**Finding, among crystals of space group P-4m2 that contain tin, a crystal that meets a required elastic constant C44**

Among 10 crystals of space group P-4m2 that contain tin, we look for one whose elastic constant C44 comes to 48.5 GPa within 1.0 GPa, calculating the elastic constant C44 with PET-OMAD-S in UPET 0.3.1 for one candidate after another.

Earlier calculations provide the volume per atom for every candidate, as collected below.

```
candidate,volume per atom (Å³)
GeSn2Pb4C,30.91
SiGe2Sn,24.64
Si7Ge8Sn,22.02
Ge3Sn,25.63
SnC3,10.15
Si7Sn,21.58
Si5Ge6Sn,22.30
GeSnPb2,34.80
Si3Sn,23.19
Si2GeSn,23.96
```

Earlier results for crystals of space group P-4m2 that contain tin show that those with a larger volume per atom mostly have a lower elastic constant C44. This guides the choice among the candidates.

We begin with GeSn2Pb4C, for which the calculation gives 17.8 GPa.

As the last result is too low, we move to Ge3Sn, whose volume per atom is smaller at 25.63 Å³, and obtain 36.1 GPa.

Joining the last two results by a straight line suggests a volume per atom of about 22.05 Å³ for the target. Among the crystals not yet calculated, Si7Ge8Sn, with 22.02 Å³, lies nearest, and its result is 49.1 GPa.

With this value inside the tolerance, the crystal in question has been found.